**Search over pressure for a set lattice parameter a in TiTa2NbN4 (P2/m)**

For TiTa2NbN4 (P2/m), the question is which pressure gives a lattice parameter a of 5.3046 Å, to within 0.0020 Å. It is answered with PBE calculations in CP2K 2026.2. The available settings are limited to 0, 1.5, 3 and 6 GPa.

The search starts at 3 GPa, which gives 5.3224 Å. Current value: too high. As pressure usually shortens the lattice parameters, the search turns to 6 GPa, which returns 5.3059 Å. That is close enough to 5.3046 Å, and the search finishes here.